**Searching crystals that contain sulfur for a target mean nearest-neighbour distance**

This page records a search among 14 crystals that contain sulfur for a mean nearest-neighbour distance of 2.6932 Å (tolerance 0.0200 Å). Calculations were done one by one with PET-OMat-S in UPET. I had the mean atomic mass for every candidate beforehand. Here it is:

| candidate | mean atomic mass (u) |
|---|---|
| Pb7Te3Se3S (Cm) | 150.16 |
| Hf2Pb3S7 (I4/mmm) | 100.25 |
| Cu3TeS3Cl (R3m) | 56.23 |
| MgZnHg2S4 (P3m1) | 77.39 |
| ZnCd5Se5S (Pm) | 87.86 |
| Pd2TeS3 (P2_1) | 72.77 |
| RbYS2 (R-3m) | 59.62 |
| ZrSnSe2S2 (C2) | 72.00 |
| BaTi2PbS6 (P4/mmm) | 63.26 |
| Hg3Pb3Se4S2 (P4mm) | 133.61 |
| Cd3CoSe2S2 (Amm2) | 77.28 |
| Cd4Te2SeS (Cm) | 101.98 |
| TiSiS4 (I4_1/amd) | 34.03 |
| MnSnS2 (C2/m) | 59.44 |

Earlier results for crystals that contain sulfur show that those with a higher mean atomic mass mostly have a larger mean nearest-neighbour distance. I used this to guide the choice.

For Pb7Te3Se3S, the first one I calculated, the mean nearest-neighbour distance is 3.0503 Å.

Above the target, so I went to a lower mean atomic mass. Cd4Te2SeS (101.98 u) gives 2.7042 Å.

That is close enough to 2.6932 Å, so the search ends with this crystal.